### Which of the crystals of space group P-3m1 has the wanted bulk modulus

Problem: find a crystal among 11 crystals of space group P-3m1 with a bulk modulus of 95 GPa, within 5 GPa. Method: calculate the bulk modulus with PBE in the unnamed code, candidate by candidate.

The table below lists the volume per atom of every candidate, taken from earlier calculations.

| candidate | volume per atom (Å³) |
|---|---|
| ScInCu2O4 | 13.61 |
| TiMo2N3 | 9.94 |
| ScAlCu2O4 | 11.65 |
| AuRhSn2 | 21.29 |
| Sn3Te2S | 30.04 |
| ScGaCu2O4 | 12.22 |
| Ba2SrTi3O9 | 12.73 |
| GaInCu2O4 | 12.80 |
| Ag3Br2F | 21.14 |
| Zn2NiO3 | 9.87 |
| CuPd3Sn4 | 20.35 |

In crystals of space group P-3m1, as earlier results show, the bulk modulus is mostly lower where the volume per atom is larger. This points to which candidate to take.

For the first candidate, Zn2NiO3, the calculation gives 173 GPa. The result is above the target. We therefore turn to a crystal with a larger volume per atom, namely ScInCu2O4 (13.61 Å³), and obtain 128 GPa. Too high. A larger volume per atom should help, so the next candidate is CuPd3Sn4, with a volume per atom of 20.35 Å³. It gives 96 GPa. This is the crystal we were looking for, so the search ends here.